We seek the biaxial strain in the (0001) plane at which InAlN2 (P3m1) has a band gap of 0.71 eV (tolerance 0.01 eV). The band gap is calculated with PBEsol, using GPAW. Only 0, +1.5, +3 and +4.5 % may be used as settings for the runs.

A first calculation at 0 % yields 0.63 eV. Since the first run was already at an end of the range and came out too low, all remaining settings lie on one side. +1.5 % is next and gives 0.71 eV. This is within the tolerance of the target, so the search ends here.